Number of layers as a handle on the electron affinity of PbSe (Cmcm)

For PbSe (Cmcm), the task is to tune the number of layers until the electron affinity is 3.553 eV to within 0.020 eV. The calculations were done with rev-vdW-DF2 in VASP. The calculations can only be done at 1, 2, 3 and 4 layers. Any answer has to come from that set.

Starting at 1 layer, the result is 3.376 eV. That first value was too low, and because it came from the setting at the edge of the range, there's just one direction left to try. 3 layers came next and gave 3.666 eV. Between 1 layer and 3 layers the value crosses the target, so 2 layers is next. It comes out at 3.563 eV. Good enough, as it's inside the tolerance, and the search ends there.

For reference, this table lists every run from above in the order they were done.

| layers | electron affinity (eV) |
|---|---|
| 1 | 3.376 |
| 3 | 3.666 |
| 2 | 3.563 |